The target is a mean nearest-neighbour distance of 1.8741 Å for ZnGeO3 (R3c), to within 0.0020 Å. The setting varied is biaxial strain in the (10-10) plane, and each run uses rigid-ion Morse in LAMMPS 22 Jul 2025. Runs exist for -2, -1, 0, +1 and +2 % only.

A first calculation at 0 % returns 1.8879 Å. So far the result is too high, and stretching a crystal usually moves its atoms apart. The search therefore moves to −1 %, which gives 1.8780 Å. The last step went the right way but not far enough, so the next run goes further, to −2 %. It gives 1.8685 Å. The search ends without a match. The target of 1.8741 Å falls between the results for −2 % and −1 %, two neighbouring settings, and neither is within the tolerance. −1 % is closer, with 1.8780 Å, and a straight line between the results meets the target at about −1.4 %.